Among 13 crystals that contain silver, one with a volume per atom of 20.59 Å³ within 0.70 Å³ is sought. Candidates are calculated one after the other with PET-MAD-S 1.6+D3(BJ) using UPET. The following table lists the known mean atomic mass of each candidate.

| candidate | mean atomic mass (u) |
|---|---|
| CaAg2H2Cl2 (P4/mmm) | 47.0 |
| AgCl (wurtzite) | 71.7 |
| Li2AgPSe4 (I-42m) | 58.6 |
| AlCdAgHgTe4 (I-4) | 119.8 |
| AgC2N3 (Cmcm) | 29.0 |
| CuAgI2 (P-4m2) | 106.3 |
| LiIn2AgS4 (I-4) | 59.1 |
| Ag2GeS3 (Cmc2_1) | 64.1 |
| TaAgO3 (Fd-3m) | 67.4 |
| InAgTeSe (I2_12_12_1) | 107.3 |
| AgAu2PSe4 (I-42m) | 106.1 |
| AgNbO3 (Fd-3m) | 49.8 |
| AgI (P6_3mc) | 117.4 |

In selecting candidates, use is made of the observation, based on earlier results for crystals that contain silver, that a higher mean atomic mass is mostly associated with a larger volume per atom.

The search begins with AgAu2PSe4, for which the calculation gives 24.07 Å³. This value is too high, so a crystal with a lower mean atomic mass is considered next: AgCl, whose mean atomic mass is 71.7 u. It gives 26.34 Å³. With AgCl, the result diverged from the target in spite of the rule of thumb, which suggests that more than the mean atomic mass is involved. To lower the result, a candidate with a lower mean atomic mass is selected, namely CaAg2H2Cl2 (47.0 u). It yields 20.97 Å³. With this result, the crystal sought has been found, the target of 20.59 Å³ having been met after three runs.